## Tuning the strain normal to the plane of GaRu (CsCl type) by means of the biaxial strain in the (001) plane

At what biaxial strain in the (001) plane does the strain normal to the plane of GaRu (CsCl type) reach -1.3 %, to within 0.2 %? This is answered with a series of TM calculations in VASP. Only the settings -1.5, -0.75, +0.75 and +1.5 % are available for runs in this workflow.

We start at -0.75 %, which gives 0.8 %. Because a crystal that is stretched in a plane usually gets thinner across it and the current value is too high, the workflow selects +0.75 % as the next setting. It returns -0.7 %. The last two runs, joined by a straight line, point to about +1.35 %. Running at the nearest available setting, +1.5 %, gives -1.3 %. That is within the tolerance of the target value, and no further runs are needed.